Let us find the share of Ti replaced by Al at which Ti2O3 (R-3c) reaches a mean nearest-neighbour distance of 1.95 Å, to within 0.01 Å. We try settings one at a time, calculating each with VASP 6.6.1 at the PBE level. For this exercise, a calculation can be done at 0, 25, 50, 75 and 100 %, but not in between or beyond these values.

Run one is at 75 % and yields 1.89 Å.

The result falls short, and we do not yet know which way to move. Trying 100 % gives 1.87 Å.

Since the last step took us further from the target, we go the other way to 50 %. This gives 1.91 Å.

Still short of the target after a step in the right direction. We try 25 %, further on, and get 1.95 Å.

That is within the tolerance of the target, so no further runs are needed.